Using PBEsol in Quantum ESPRESSO 7.5, we look for the biaxial strain in the (100) plane that brings the mean nearest-neighbour distance of Fe3C (Pnma) to 1.9543 Å, within 0.0005 Å. Keep in mind that the settings are fixed in advance. Only -1.5, -0.75, 0, +0.75 and +1.5 % can be used.

At +0.75 %, the first run gives a value of 1.9509 Å. We know that stretching a crystal usually moves its atoms apart. With the current value too low, this points to +1.5 % as the next setting, which gives 1.9541 Å. Since this is close enough to 1.9543 Å, the search is complete.